## Tuning the mean nearest-neighbour distance of NbS2 (P6_3/mmc) by pressure

This experiment determines, with PBE+D3(BJ) in VASP 6.6.1, the pressure at which NbS2 (P6_3/mmc) has a mean nearest-neighbour distance within 0.002 Å of 2.435 Å. No setting other than 0, 2, 4, 6 and 8 GPa can be used in the runs.

The first run is made at 0 GPa and gives 2.465 Å. At this stage the result is too high, and pressure usually brings the atoms closer together. Setting 2 GPa is therefore run next. It gives 2.456 Å.

Drawing a straight line through the two latest results puts the target near 6.7 GPa, so the next run is at 6 GPa. It gives 2.441 Å. Estimate (straight line through the last two runs): about 7.6 GPa. Next run at 8 GPa, nearest available. Result: 2.434 Å. This meets the target of 2.435 Å within the tolerance, and the search stops here.